# Finding the biaxial strain in the (0001) plane at which GaAl3N4 (P3m1) has the desired band gap

At what biaxial strain in the (0001) plane does the band gap of GaAl3N4 (P3m1) reach 2.900 eV, within 0.020 eV? This is determined by calculations with PBEsol in VASP 6.6.1. Only the settings -1.5, 0, +1.5 and +3 % are available for runs.

A first run is made at -1.5 %. It gives 3.337 eV. The first value, obtained at the extreme setting, exceeds the target. Only one side is left open, and the next run, with +1.5 %, gives 3.175 eV. The last step went the right way but not far enough, so the next run is at +3 %. It gives 2.898 eV. This is within the tolerance, and the search ends here.

The following table gives every run described so far, in order of execution.

| strain (%) | band gap (eV) |
|---|---|
| -1.5 | 3.337 |
| 1.5 | 3.175 |
| 3 | 2.898 |